Target: density of 7.97 g/cm³ ± 0.20 g/cm³ among 12 crystals that contain magnesium. Candidates are calculated one by one with PBE in VASP 6.6.1.

Already available for all candidates is the mean atomic mass:

```
candidate	mean atomic mass (u)
MgAuSn (P6_3mc)	113.3
Li2MgIn (Heusler)	38.3
MgCo6Ge6 (P6/mmm)	62.6
Mg3Zn4O7 (R3m)	31.9
MgZn4SnO6 (Cm)	41.7
SrLi2MgP2O8 (P-3)	22.6
MgZn2GeO4 (Cm)	36.5
MgCuPCl (P4/mmm)	38.6
Mg4HfN4 (P-43m)	36.9
MgMn6Ga3As3 (P-6m2)	60.6
CaMgF4 (Cmmm)	23.4
Mg14AlCd (P-6m2)	30.0
```

Earlier results for crystals that contain magnesium show that those with a higher mean atomic mass mostly have a higher density. This guides the choice of the next candidate.

The first candidate is Mg3Zn4O7. Its density comes out as 4.30 g/cm³. To bring the value up, MgCo6Ge6 is chosen for its higher mean atomic mass (62.6 u). Result: 7.88 g/cm³. This crystal matches the target within the tolerance, which ends the search after two runs.